Task: among 14 point defects in crystals that contain iodine, find one with a change in volume per atom of −2.26 %, within 0.10 %. Each candidate is calculated in turn with PET-OMat-S+D3(BJ) in UPET.

We already have the distance to the site's neighbours of each candidate from earlier calculations. They are listed below.

| candidate | crystal structure | defect | mean distance to neighbours (Å) |
|---|---|---|---|
| SnPb2I4Br2 | P3m1 | S-doped, cell of 36 atoms | 2.77 |
| CsICl2 | R-3m | S-doped, cell of 32 atoms | 2.30 |
| LuIO | P4/nmm | Br-doped, cell of 24 atoms | 3.65 |
| MgCdI2Br2 | Pmm2 | Se-doped, cell of 24 atoms | 2.57 |
| CsPbI3 | I4/mcm | 8.33% S | 2.64 |
| Cu3AgI4 | P-43m | Zn-doped, cell of 32 atoms | 2.65 |
| CdPbI4 | P3m1 | Au-doped, cell of 24 atoms | 3.03 |
| Sb2SeSI2 | Pmc2_1 | Te-doped, cell of 24 atoms | 2.90 |
| Ga2SnI6 | R3 | Bi-doped, cell of 36 atoms | 3.14 |
| BiIO | P4/nmm | Ti-doped, cell of 24 atoms | 1.98 |
| RbKIBr | P4/mmm | Te-doped, cell of 32 atoms | 3.42 |
| NiIBr | R3m | S-doped, cell of 24 atoms | 2.29 |
| RbNaHI | P4mm | 12.5% Te | 3.04 |
| ThSnI6 | P-31c | Y-doped, cell of 32 atoms | 3.02 |

For point defects in crystals that contain iodine, those with a larger distance to the site's neighbours mostly have a larger change in volume per atom. This guides the choice.

Br-doped LuIO is calculated first. Its change in volume per atom is −0.79 %. This is too high, so we need a smaller distance to the site's neighbours. Bi-doped Ga2SnI6 has 3.14 Å. Its result is −0.24 %. The rule of thumb did not hold for Bi-doped Ga2SnI6. Its result moved away from the target. The distance to the site's neighbours is not all that counts. The search goes on. As the result lies above the target, Se-doped MgCdI2Br2 is chosen next for its smaller distance to the site's neighbours of 2.57 Å. It yields −2.21 %. The result meets −2.26 %. This is the crystal we sought, found after three runs.